The question here is which of 11 crystals that contain aluminium has a band gap of 0.66 eV, within 0.03 eV. The band gap is calculated with PBE+D4 in CP2K 2026.2, one candidate at a time.

Earlier calculations give the formation energy for every candidate, as follows:

| candidate | structure | formation energy (eV/atom) |
|---|---|---|
| Al2In2SbAs2P | Pmm2 | -0.2381 |
| AlGaAg2O4 | Pc | -1.5553 |
| Al3GaInSb5 | Cm | -0.0876 |
| NaCaAlAs2 | Pmmm | -0.0435 |
| AlIn2AsN2 | P3m1 | -0.1354 |
| Al2GaInSb4 | Pm | -0.0694 |
| AlGa2In3Sb6 | P31m | -0.0344 |
| Al4TeSe2S | P3m1 | -0.6162 |
| Al3GaAs3P | Amm2 | -0.4386 |
| AlInSbAs | Pmm2 | -0.1556 |
| AlGa2Sb3 | P3m1 | -0.0926 |

In earlier results for crystals that contain aluminium, the ones with a higher formation energy were mostly the ones whose band gap was smaller, and that guided the order of the search. First came AlGa2In3Sb6. Its band gap came out at 0.00 eV. That is too low, so the next candidate has a lower formation energy: Al4TeSe2S, with -0.6162 eV/atom. It gave 0.64 eV. That matches the target of 0.66 eV within the tolerance, so this is the crystal I was looking for. It took two runs to find it.